Which of 13 crystals that contain magnesium has a transverse speed of sound of 4.7 km/s, within 0.1 km/s? The transverse speed of sound is calculated for one candidate at a time with SevenNet-l3i5+D3(BJ) in SevenNet 0.13.0. Previous calculations supply the following values of volume per atom:

```
candidate   structure  volume per atom (Å³)
Mg8TeSeS6          Cm                 23.83
Mg2Ga2O5       P2_1/m                 12.02
Mg4Al6SO12      I-43m                 13.75
Mg3CdO4         P-43m                 13.04
Mg4TeSe3           Cm                 27.46
Mg2SiGeN4          Pc                 11.20
Mg2SiCO6          R32                 10.06
Mg2GeO4         P-3m1                 11.07
MgS            P6_3mc                 22.32
Mg4ZnO5          R-3m                  9.44
MgCd2HgSe4         Cm                 28.27
MgZn4CdTe6         Cm                 30.21
MgTi2NiO6          R3                 10.25
```

The choice of candidate follows a pattern seen earlier for crystals that contain magnesium. Where the volume per atom is larger, the transverse speed of sound is mostly lower.

For Mg4TeSe3, calculated first, the result is 2.1 km/s.

Since the value falls short of the target, Mg4ZnO5 follows, with a smaller volume per atom of 9.44 Å³. It yields 4.7 km/s.

With a value this close to the target of 4.7 km/s, this crystal is the answer, found after two runs.